The question addressed here is what pressure gives VFeC (P3m1) a volume per atom of 10.04 Å³, allowing a deviation of 0.04 Å³. It is answered by calculations with SevenNet-0 in SevenNet 0.13.0. Results can be obtained at 0, 2, 4 and 8 GPa, but not at intermediate or further settings.

Starting at 8 GPa, the calculation returns 9.96 Å³. The result up to this point is too low. Given that pressure lowers the volume per atom, the setting 4 GPa is taken next, and it gives 10.15 Å³. The target of 10.04 Å³ lies between the results for 4 GPa and 8 GPa, which are neighbouring settings, but neither result falls within the tolerance. The closer of the two is 8 GPa, with 9.96 Å³. Linear interpolation between the two results places the target at about 6.3 GPa.